Our question concerns NbAu2 (P6/mmm): what pressure brings its lattice parameter c to 2.6934 Å, give or take 0.0020 Å? To find out, we run LDA calculations in SIESTA. The calculations in this exercise can only be run at the following settings: 0, 4, 8 and 12 GPa.

Our first run is at 0 GPa, and it comes out at 2.7076 Å.

Since the value is too high and pressure usually shortens the lattice parameters, there is no need to test settings on the other side. The next run, at 4 GPa, produces 2.6938 Å. Since the value now falls within the tolerance, no further runs are needed, and the search finishes after two runs.